# W4MoN5 (P-6m2): strain along [0001] under uniaxial stress required for a given mean nearest-neighbour distance

Task: find the strain along [0001] under uniaxial stress at which the mean nearest-neighbour distance of W4MoN5 (P-6m2) reaches 2.1685 Å, within 0.0005 Å. Calculations use PBEsol in VASP 6.6.1. The available settings are limited to -1, -0.5, 0, +0.5 and +1 %, and no runs are possible in between.

The first run, at 0 %, gives 2.1709 Å.

Status: the value is too high. It is known that stretching a crystal usually moves its atoms apart. Setting −0.5 % lies on the side this indicates, and its result is 2.1688 Å.

That meets the target of 2.1685 Å within the set tolerance, so no further runs are needed.